Among 11 crystals of three elements, the one with a Debye temperature of 251 K, within 10 K, is sought. The Debye temperature is calculated with PET-OMat-S in UPET 0.3.1 for one candidate at a time.

The mean nearest-neighbour distance of each candidate, known from earlier calculations, is listed below.

```
candidate                   mean nearest-neighbour distance (Å)
ZrTa4N5 (P-6m2)                                           2.233
CaIn2Si2 (P4mm)                                           2.809
CsSnCl3 (cubic perovskite)                                3.051
In8As5P3 (Amm2)                                           2.621
TaNb2W3 (C2/m)                                            2.766
CrWP2 (P3m1)                                              2.380
Cr3GaN (Pm-3m)                                            2.072
Mg3SbAs (Cmme)                                            2.723
WSiGe (P4/nmm)                                            2.616
Ni3Cu3Ir2 (P2/m)                                          2.522
GaFe2P (P2_1)                                             2.247
```

Earlier results for crystals of three elements show that those with a larger mean nearest-neighbour distance mostly have a lower Debye temperature. This is used to guide the choice of candidates. The first candidate is ZrTa4N5, for which a Debye temperature of 573 K is obtained. The last result exceeds the target. A candidate with a larger mean nearest-neighbour distance is therefore calculated: CaIn2Si2 (2.809 Å), which yields 243 K. This is within the tolerance around the target of 251 K, so this crystal is the one sought. The search is ended after two runs.